The task was to determine the biaxial strain in the (100) plane that brings the volume per atom of Bi (Cmce) to 32.194 Å³ within 0.030 Å³. I used PET-OMat-S in UPET 0.3.1 for this. Only the settings -1.5, -0.75, 0, +0.75 and +1.5 % can be run, and no values in between.

A first run at 0 % gave a value of 32.366 Å³. With the result too high, I relied on the fact that stretching a crystal usually gives it more volume. That points towards -0.75 %, which gave 32.260 Å³. The last two runs, joined by a straight line, suggest about -1.22 %. At -1.5 %, the nearest setting available, the result was 32.173 Å³. With this result the target is met within the tolerance, after three runs.